We want to know at which pressure the density of Si5GeC4 (R3m) reaches 3.647 g/cm³, within 0.010 g/cm³. We answer this with PET-OMat-S calculations in UPET. Runs are available at 0, 2.5, 5 and 7.5 GPa and at no other settings.

At 0 GPa, the starting point, the calculation yields 3.416 g/cm³.

The value obtained so far is too low. Since pressure raises the density, the next run uses 5 GPa, which gives 3.574 g/cm³.

A straight line through the last two runs reaches the target at about 7.3 GPa. The nearest available setting is 7.5 GPa, which gives 3.652 g/cm³.

The result is close enough to the target of 3.647 g/cm³, and no further runs are needed.